Which of the 11 crystals of space group I4/m that contain antimony has a volume per atom within 0.6 Å³ of 28.1 Å³? I calculated the candidates in turn with PBE, using VASP 6.6.1.

For guidance, the table gives the known mean atomic mass of every candidate.

```
candidate,mean atomic mass (u)
Ca2VSbO6,34.9
Sr2GaSbO6,46.3
Sr2YSbO6,48.2
Ca2TaSbO6,47.9
Er4MnSb2,138.2
Sr2ScSbO6,43.8
Tb4MnSb2,133.5
TaSn2SbO6,63.6
Ni4W5Sb4,126.2
Ti2Cr2FeSb2,71.3
Sb4N5,61.9
```

Among crystals of space group I4/m that contain antimony, a higher mean atomic mass has generally gone together with a larger volume per atom in earlier results. The selection here is guided accordingly. Starting with Ti2Cr2FeSb2, the result is 17.0 Å³. The value is too low. Moving to a higher mean atomic mass, the next candidate was Tb4MnSb2, with 133.5 u, and it gave 28.2 Å³. That matches the target of 28.1 Å³, so this crystal is the one looked for.